**Searching crystals that contain indium for a given minimum direct gap**

The question here is which of 12 crystals that contain indium has a minimum direct gap of 1.69 eV, within 0.08 eV. We calculate the minimum direct gap one candidate at a time with LDA in FLEUR. We took the structures as relaxed with PBEsol and did not relax them again.

We don't have to calculate the mean atomic mass. It is already known for all candidates:

| candidate | structure | mean atomic mass (u) |
|---|---|---|
| Sc2Al2InN5 | R-3m | 32.87 |
| MgAlInO4 | R3m | 32.87 |
| AlInP2 | R3m | 50.94 |
| InCuW2O8 | P2 | 56.17 |
| AlInAsP | Pmm2 | 61.92 |
| InF3 | R-3c | 42.95 |
| Al2GaInN4 | Cm | 36.82 |
| YGa2InN4 | R3m | 49.90 |
| Ga2InP3 | I-4m2 | 57.86 |
| ScAlIn2N4 | R3m | 44.70 |
| LiInTe2 | I-42d | 94.24 |
| YScIn2N4 | R3m | 52.44 |

We can use a trend from earlier results: among crystals that contain indium, when the mean atomic mass goes up, the minimum direct gap mostly goes down. So when the minimum direct gap should be smaller, we pick a candidate whose mean atomic mass is higher.

We begin with InCuW2O8. The calculation gives 0.68 eV. As the result falls short of the target, Al2GaInN4, with a lower mean atomic mass of 36.82 u, is calculated next and gives 1.75 eV. That settles it: this is the crystal we were looking for, found after two runs.